## Search among crystals of space group Imm2 for a specified band gap

To find which of 9 crystals of space group Imm2 reaches a band gap of 2.71 eV (within 0.10 eV), candidates were run one by one with PBE0@PBE in GPAW. Relaxation of the crystal structures had been carried out with PBEsol beforehand.

Already available for all candidates is the mean atomic mass, shown below.

| candidate | mean atomic mass (u) |
|---|---|
| P3N5 | 20.37 |
| MgZnHgTe3 | 112.18 |
| SrSi6N8 | 24.55 |
| Si2Ge3Sn | 65.46 |
| BaSrPb2O6 | 73.53 |
| Si9Ge | 32.54 |
| Al3AsP2 | 36.30 |
| Mg4Cd4TeSe3S4 | 64.98 |
| Zn2CdO3 | 48.53 |

For crystals of space group Imm2, earlier results link a higher mean atomic mass to a smaller band gap in most cases. The choice of candidates follows that trend. Run 1: BaSrPb2O6, with 1.45 eV. The value is below target. A lower mean atomic mass should help, so Zn2CdO3 (mean atomic mass 48.53 u) was run next and gives 2.39 eV. Drawing a straight line through the last two points places the target near a mean atomic mass of 40.02 u. Al3AsP2 (36.30 u) is nearest among those left and gives 2.77 eV. Since this crystal fits, the search stops after three runs.